The aim here is to find the strain along [110] under uniaxial stress at which Co2Cu2SbAs (P4mm) attains a maximum atomic spin moment of 0.20 μB, to within 0.01 μB. The maximum atomic spin moment is computed with PBE in VASP. No settings other than -0.75, 0, +0.75 and +1.5 % were considered in the runs.

A first calculation at 0 % gives a value of 0.24 μB. The value lies above the target. Since one run alone cannot show the direction, we try +1.5 % next and obtain 0.30 μB.

From a linear estimate based on the last two runs, the target should lie near -1.00 %. A run at the nearest available setting, -0.75 %, gives 0.20 μB. That result is close enough to the target, so no further runs are needed. In total the search took three runs.